## What pressure gives Ta2O5 (Pmm2) the lattice parameter a we are after

We set out to find which pressure gives Ta2O5 (Pmm2) a lattice parameter a of 3.759 Å, within 0.006 Å, by calculating with LDA in VASP. Any answer has to come from a short list, since runs are available at 0, 5, 10 and 20 GPa and nowhere in between.

The first run, at 0 GPa, gives 3.813 Å. Because pressure usually shortens the lattice parameters, a value that is too high points towards 10 GPa. Running that setting yields 3.759 Å. Close enough to the target of 3.759 Å, that result ends the search.